### Adjusting pressure to reach a chosen volume per atom in Ga3AlN4 (P3m1)

Goal: a volume per atom of 10.25 Å³ (tolerance 0.05 Å³) for Ga3AlN4 (P3m1), by adjusting the pressure. Method: PBEsol in Quantum ESPRESSO 7.5. My runs are restricted to a fixed set of settings, namely 0, 5, 10 and 20 GPa.

I started at 10 GPa and obtained 10.65 Å³. At this point the result is too high. I know that pressure lowers the volume per atom, so the next setting to try is 20 GPa. It gave 10.24 Å³. The result lies within the tolerance of the target, so no further runs are needed.